The energy above the undeformed crystal of WC (P-6m2) is to be brought to 2.7 meV/atom, within 0.6 meV/atom, by adjusting the shear strain ε_xz. Each setting is calculated with PBE using the unnamed plane-wave code. Calculations are available only at the following settings: +0.29, +0.57, +0.86, +1.14, +1.43, +1.71 and +2 %.

A first calculation at +0.57 % gives 1.3 meV/atom.
The next run uses +1.14 % and gives 5.1 meV/atom. This choice follows from the value so far being too low, since the energy rises as the crystal is deformed further.
The target lies between the results at +0.57 % and +1.14 %, so the next run is at +0.86 %, between the two. It gives 2.9 meV/atom.
As this falls within the tolerance, the search is complete.